Among 14 crystals that contain sulfur, which reaches a density of 6.36 g/cm³ to within 0.20 g/cm³? CP2K calculations with PBE, one candidate at a time, will tell.

Already available for every candidate is its mean atomic mass:

\begin{tabular}{lrr}
\hline
candidate & structure & mean atomic mass (u) \\
\hline
TaSO & Cmmm & 76.34 \\
ZnHg2S3 & I-4m2 & 93.79 \\
LuS & rock salt & 103.52 \\
SnPb5Se2S4 & C2/m & 120.07 \\
BaTiSO2 & P4/mmm & 49.85 \\
BaZrS2 & R-3m & 73.17 \\
LiNiSO & P3m1 & 28.42 \\
FeCu2SnS4 & I-42m & 53.74 \\
SrPb3Se2S2 & R-3m & 116.41 \\
K4SnS4 & P-43m & 44.82 \\
CdS2 & Pa-3 & 58.84 \\
LiNbS3 & R-3c & 39.21 \\
SnSO & P2\_13 & 55.59 \\
Ge4SeS3 & Cmmm & 58.21 \\
\hline
\end{tabular}

In earlier results for crystals that contain sulfur, mean atomic masses and densities mostly rise together: a higher mean atomic mass, a higher density. The selection follows this trend.

First run: LiNiSO, giving 4.03 g/cm³.

Below the target. Next is Ge4SeS3, whose mean atomic mass is higher at 58.21 u, with a result of 4.63 g/cm³.

Too low, so next comes a crystal with a higher mean atomic mass: ZnHg2S3, at 93.79 u. It gives 6.31 g/cm³.

The crystal fits the target 6.36 g/cm³. The search is finished.